### Finding the biaxial strain in the (10-10) plane at which CaSb2O6 (P-31m) reaches a wanted minimum direct gap

Here I determine the biaxial strain in the (10-10) plane at which CaSb2O6 (P-31m) reaches a minimum direct gap of 4.711 eV, within 0.005 eV, by calculation with HSEsol in VASP. The structures used here had already been relaxed with PBEsol. Only the following settings can be computed: 0, +0.8, +1.6 and +2.4 %.

The first run, at 0 %, gives 4.738 eV.

Starting from the extreme setting gave a value that is too high, so I move inward to +0.8 %. The result is 4.714 eV. That is close enough to the target of 4.711 eV, and I stop.